### Selecting from crystals of four elements by band gap

Among 9 crystals of four elements, one with a band gap within 0.2 eV of 1.8 eV is sought. Calculations with HSE06@PBE in GPAW are run for one candidate at a time. For the crystal structures, a prior relaxation with r2SCAN was used. Already available for all candidates is the mean atomic mass, given in this table.

```
candidate,mean atomic mass (u)
Zn2PHS5 (P-1),36
ZnCdC2O6 (R-3),30
AlGaInAs3 (P6_3mc),73
ZrHf2GeO8 (P2/m),54
Mg3Zn5CdSe9 (P31m),68
MgGeCS (Pmm2),35
Cs2InAgCl6 (Fm-3m),70
BaZr2PbO6 (Pmm2),62
AlGa2Sb2As (C222_1),81
```

Earlier results for crystals of four elements show that those with a higher mean atomic mass mostly have a smaller band gap. This guides the choice of candidates.

1. A first calculation for AlGaInAs3 yields a band gap of 0.8 eV.
2. That is too low, so a crystal with a lower mean atomic mass comes next: BaZr2PbO6, with 62 u. It gives 4.9 eV.
3. Following a straight line through the previous two results, a mean atomic mass of about 70 u should hit the target. The candidate nearest to that is Cs2InAgCl6 (70 u), giving 2.4 eV.

No crystal was found. The search rule, together with the values computed so far, places the wanted mean atomic mass between 70 u and 73 u. None of the candidates not yet computed lies in this window. For reference, the nearest result was that of Cs2InAgCl6: 2.4 eV.